Question: which biaxial strain in the (111) plane brings the strain normal to the plane of InSb (zinc blende) to -1.1 %, within 0.1 %? Method: PET-OMat-S in UPET 0.3.1. Only -2, -1, +1 and +2 % can be used as settings.

First run: 0.7 % at -1 %. The last result was too high. The choice of the next setting follows from the fact that a crystal that is stretched in a plane usually gets thinner across it. That setting is +1 %. It yields -0.6 %. The next setting comes from a straight line through the last two runs, which gives about +1.8 %. The nearest available choice is +2 %. The run there gives -1.1 %. The search ends here, after three runs. The result is within the tolerance.